# Screening films with (0001) faces for a target surface energy

Using UPET with PET-OMAD-S, the surface energy is calculated for one of 11 films with (0001) faces after another, until one comes within 0.060 J/m² of 1.625 J/m². Here are the candidates together with their mean nearest-neighbour distance, as found in earlier calculations.

| candidate | crystal structure | film | mean nearest-neighbour distance (Å) |
|---|---|---|---|
| Sn3N4(0001) | P6_3/m | 6.9 Å | 2.0550 |
| Zn3Cu(0001) | P6_3/mmc | 6.4 Å | 2.6165 |
| HfPd3(0001) | P6_3/mmc | 7.0 Å | 2.7378 |
| HgSn3(0001) | P6_3/mmc | 8.2 Å | 3.1869 |
| CaMg2Sb2(0001) | P-3m1 | 14.9 Å | 2.8777 |
| Mg(0001) | R-3m | 20.8 Å | 3.1649 |
| ZnSnO3(0001) | R-3 | 4.7 Å | 1.9282 |
| Si3N4(0001) | P6_3/m | 7.3 Å | 1.6799 |
| TaSiGe(0001) | P3_212 | 4.4 Å | 2.5395 |
| BaPb3(0001) | R-3m | 22.9 Å | 3.3391 |
| Pb(0001) | hcp | 8.8 Å | 3.4433 |

For films with (0001) faces, earlier results point to a simple pattern: the mean nearest-neighbour distance and the surface energy tend to move in opposite directions. A larger mean nearest-neighbour distance mostly means a lower surface energy, and the choice follows from that. First up is Pb(0001), with a result of 0.349 J/m². Since the result is below the target, a crystal with a smaller mean nearest-neighbour distance comes next. TaSiGe(0001), at 2.5395 Å, gives 1.935 J/m². A linear estimate from the last two results points to a mean nearest-neighbour distance of about 2.7162 Å. HfPd3(0001), at 2.7378 Å, is the nearest of those left, and its result is 1.730 J/m². A straight line through the last two results puts the target at a mean nearest-neighbour distance of about 2.8394 Å. Of the candidates left, CaMg2Sb2(0001) comes nearest, at 2.8777 Å, and gives 0.569 J/m². After four runs, the search ends without a match. The results so far and the rule that guided the search point to a mean nearest-neighbour distance between 2.7378 Å and 2.8777 Å, but none of the untried candidates falls in that range. The closest result was that of HfPd3(0001), at 1.730 J/m².